**Tuning the minimum direct gap of Cd3SeS2 (Imm2) through the thickness of a film with (100) faces**

At which thickness of a film with (100) faces does the minimum direct gap of Cd3SeS2 (Imm2) reach 1.97 eV, within 0.03 eV? We answer this with a series of r2SCAN calculations in VASP. Only the settings 4.2, 6.3, 8.4 and 10.4 Å were available for the calculations, and any answer must be drawn from them.

At 6.3 Å, the initial run gives 2.06 eV.
The value is too high. Because one run cannot indicate the direction, a second one at 4.2 Å is needed, and it gives 2.43 eV.
Since the last change took the result further from the target, we try 8.4 Å on the other side and obtain 1.99 eV.
That is close enough to the target of 1.97 eV, and the search is complete after three runs.

All of these runs are collected in the following table in the order in which they were carried out.

```json
[
  {"thickness (Å)": 6.3, "minimum direct gap (eV)": 2.06},
  {"thickness (Å)": 4.2, "minimum direct gap (eV)": 2.43},
  {"thickness (Å)": 8.4, "minimum direct gap (eV)": 1.99}
]
```